The thickness of a film with (010) faces is varied for TaW (Cmmm). The aim is a density of states near the Fermi level of 0.952 states/eV per atom, with a tolerance of 0.020 states/eV per atom. GPAW computes each run with PBE. The search is limited to the settings 4.6, 6.9, 9.2 and 11.5 Å.

We start at 11.5 Å. The result is 0.813 states/eV per atom. An extreme setting was tried first. The value there is too low. Only one direction is left open. Setting 6.9 Å is run next. It yields 0.941 states/eV per atom. That lies within the tolerance. The search took two runs.